At which biaxial strain in the (0001) plane does the density of Zn6SeS5 (P3m1) reach 4.43 g/cm³, within 0.01 g/cm³? To answer this, we ran PBEsol calculations in VASP 6.6.1. Keep in mind that results exist only at -1.5, -0.75, 0, +0.75 and +1.5 %.

The search begins at +1.5 %, with a result of 4.34 g/cm³. The value so far is too low. Since stretching a crystal usually lowers its density, the next setting to try is +0.75 %, which gives 4.38 g/cm³. A linear estimate from the last two runs points to about −0.19 %. We use 0 %, the closest setting available, and get 4.43 g/cm³. It is within the tolerance, so the search is done after three runs.